### Finding the strain along [001] under uniaxial stress that gives Ir (fcc) the Drude plasma energy we want

Here we're looking for the strain along [001] under uniaxial stress that gives Ir (fcc) a Drude plasma energy of 10.47 eV, within 0.01 eV. The calculations are done with PBEsol in VASP 6.6.1. Keep in mind that the choices are 0, +1.2, +2.4 and +3.6 %. We can't do a run at any other setting.

The first run, at 0 %, gives 10.66 eV. Here the first run already used the outermost setting and landed too high. With only one side left to try, we take +2.4 %, and the result is 10.53 eV. From a straight line through the last two runs, the target should be around +3.5 %. We run at +3.6 %, the nearest available setting, and get 10.47 eV. This result meets the target within the tolerance, and with three runs made, we're finished.

Putting all of those runs in one place, in order, gives the following table.

| strain (%) | Drude plasma energy (eV) |
|---|---|
| 0 | 10.66 |
| 2.4 | 10.53 |
| 3.6 | 10.47 |